### The formation energy of crystals that contain indium: finding a suitable crystal

The problem is to find which of 12 crystals that contain indium has a formation energy of -2.124 eV/atom, within 0.080 eV/atom. The formation energy is calculated with SevenNet-0 in SevenNet, for one candidate at a time.

The known values of the mean atomic mass for the candidates are given in the following table.

| candidate | structure | mean atomic mass (u) |
|---|---|---|
| ScInCu2O4 | P-3m1 | 43.86 |
| MnInNiRh | Pmmm | 82.84 |
| CaIn2AsP | P6_3mc | 75.12 |
| AlGaIn3P5 | C222_1 | 59.60 |
| In3SbAsP | Cm | 95.35 |
| In6Sb2AsP3 | P31m | 91.69 |
| In2Pd3Bi2 | C2/m | 138.12 |
| InSbOF5 | C2/m | 43.45 |
| In5Ni4Cu | P4/m | 87.24 |
| In6Co2CuAu3 | P2/m | 121.77 |
| Al3InCd2O8 | Cm | 39.18 |
| In7Sb2P5 | R3m | 85.87 |

The choice is guided by a tendency seen in earlier results for crystals that contain indium: a higher mean atomic mass mostly goes with a higher formation energy.

For MnInNiRh, the first candidate, the formation energy is found to be -0.220 eV/atom. The result exceeds the target. We therefore turn to Al3InCd2O8, whose mean atomic mass is lower at 39.18 u, and obtain -2.105 eV/atom. This crystal is therefore the one sought, and the search ends here.